At which share of Br replaced by I does the density of CsPbBr3 (cubic perovskite) reach 4.52 g/cm³, within 0.01 g/cm³? We answer this with MACE-MPA-0 calculations in MACE. The available settings are 0, 33.3, 66.7 and 100 %, and no others can be used for a run.

Our first calculation is at 0 %. It gives 4.43 g/cm³. With the first run at one end of the range giving too low a value, the search can only continue toward the other end. The next step is 33.3 %, which yields 4.48 g/cm³. Fitting a straight line through the last two results gives about 60 %. The next run is at 66.7 %, as close as we can get, and it gives 4.52 g/cm³. Since this lies within the tolerance, we stop here.